# Finding the strain along [1-100] under uniaxial stress that gives TaWC2 (P3m1) a target Fermi velocity

This workflow looks for the strain along [1-100] under uniaxial stress that brings the Fermi velocity of TaWC2 (P3m1) to 3.754 ×10⁵ m/s, with a tolerance of 0.020 ×10⁵ m/s. The calculations use PBE in CP2K. Only the settings -3.6, -2.4, -1.2 and 0 % can be computed.

A first run is made at −2.4 %. It gives 3.349 ×10⁵ m/s.

The value is too low. Since one run alone does not tell which direction raises it, a second run follows at 0 %, giving 3.762 ×10⁵ m/s.

That is close enough to the target of 3.754 ×10⁵ m/s, and the search stops after two runs.

From an interpolation between the calculated runs, the value of exactly 3.754 ×10⁵ m/s corresponds to about −0.05 %.